We look among 8 crystals of four elements for one whose Young's modulus is 106.2 GPa, to within 6.0 GPa. Each candidate is calculated separately with PBE in Quantum ESPRESSO.

For every candidate, the mean nearest-neighbour distance is available from earlier calculations. They are listed below.

<table>
<tr><th>candidate</th><th>mean nearest-neighbour distance (Å)</th></tr>
<tr><td>NaLaPI (P4/mmm)</td><td>3.024</td></tr>
<tr><td>ScGa2InO6 (R3)</td><td>1.987</td></tr>
<tr><td>Ba2ZrPbO6 (Fm-3m)</td><td>2.290</td></tr>
<tr><td>RbPb2PBr2 (P-6m2)</td><td>3.189</td></tr>
<tr><td>Li2PbAsN (P4/mmm)</td><td>2.312</td></tr>
<tr><td>NaSiGeN3 (Cm)</td><td>1.866</td></tr>
<tr><td>AlGa2As2P (I-4m2)</td><td>2.439</td></tr>
<tr><td>Mg2Cd2Te3Se (Amm2)</td><td>2.738</td></tr>
</table>

For crystals of four elements, earlier results point one way: a larger mean nearest-neighbour distance mostly comes with a lower Young's modulus. The choice of candidate follows this. Ba2ZrPbO6 first. Its Young's modulus is 185.2 GPa. The result is above the target, so we move to a larger mean nearest-neighbour distance. Mg2Cd2Te3Se has 2.738 Å and gives 35.7 GPa. A straight line through the last two results puts the target at a mean nearest-neighbour distance of about 2.527 Å. Of the candidates left, AlGa2As2P comes nearest, at 2.439 Å, and gives 107.4 GPa. This is the crystal that was sought, with a value matching 106.2 GPa.